**Target effective hole mass of Sn3SeS5 (P3m1) via control of biaxial strain in the (0001) plane**

The question is at which biaxial strain in the (0001) plane the effective hole mass of Sn3SeS5 (P3m1) equals 0.598 mₑ, to within 0.005 mₑ. It is answered by r2SCAN+D3(BJ) calculations carried out in GPAW. Structural relaxation was performed separately, with PBE+D3(BJ). Runs are available only at the following settings: -2.25, -1.5, -0.75 and 0 %.

At -2.25 %, the calculated value is 0.504 mₑ. First run: boundary setting, value too low. Consequently only one direction is open. The next run, with -0.75 %, returns 0.554 mₑ. Assuming a linear dependence between the last two runs gives +0.57 %. The closest setting available, 0 %, yields 0.595 mₑ. The tolerance is met. No further runs are made.